Which of the 8 crystals of space group R-3m has a Debye temperature within 5.0 K of 330.9 K? I calculated the candidates in turn with PBEsol, using SIESTA 5.4.2.

Each candidate's mean atomic mass, which was available beforehand, is given below.

| candidate | mean atomic mass (u) |
|---|---|
| ZnAg3 | 97.2 |
| CdSnF4 | 51.2 |
| CaLi4CdSn2 | 52.2 |
| SrSi2 | 47.9 |
| Ba2PBr | 96.4 |
| NbPt | 144.0 |
| Mg2TeSe | 63.8 |
| InPb | 161.0 |

Earlier results for crystals of space group R-3m show that those with a higher mean atomic mass mostly have a lower Debye temperature, and this is used to guide the choice of candidates.

For the first candidate, InPb, the Debye temperature comes out as 85.1 K. The value is too low. Moving to a lower mean atomic mass, the next candidate was CdSnF4, with 51.2 u, and it gave 267.8 K. Since the result is below the target, I chose a crystal with a lower mean atomic mass, namely SrSi2 (47.9 u), which gave 411.5 K. After three runs, the search has not found a suitable crystal. The results and the guiding rule place the wanted mean atomic mass between 47.9 u and 51.2 u, yet no candidate left to try lies in that interval. The nearest value came from CdSnF4, with 267.8 K.